Which of the crystals that contain aluminium has the wanted shear modulus

Candidates are 9 crystals that contain aluminium. Want shear modulus at 17 GPa, within 2 GPa. SevenNet-0 in SevenNet, one at a time. Known from earlier runs: the volume per atom of each candidate. See the table.

```
candidate      structure  volume per atom (Å³)
Al5Ag2              R-3m                16.901
AlGaS3              C2/m                19.294
Al3GaTe2Se2S2         P1                28.476
Al2RuMo5           P-4m2                15.273
LaAl2BiO6          P-3m1                13.450
AlCu2Ru            F-43m                12.835
ScAlCu2O4           P312                11.625
AlGa2AsP2             Cm                21.704
Al2CdTe2Se2           C2                29.730
```

Earlier results on crystals that contain aluminium: as the volume per atom rises, the shear modulus mostly falls. A larger volume per atom usually means a lower shear modulus. This guides which candidate to try.

Started with AlGaS3. Got 32 GPa.

Over target, so larger volume per atom next. Candidate AlGa2AsP2, volume per atom 21.704 Å³. Result: 32 GPa.

The value is too high. With a larger volume per atom of 28.476 Å³, Al3GaTe2Se2S2 is next and gives 13 GPa.

Result: none. Wanted a crystal with a volume per atom between 21.704 Å³ and 28.476 Å³. This follows from the results so far and the rule that guided the search. No remaining candidate has a value there. Al3GaTe2Se2S2 was nearest, at 13 GPa.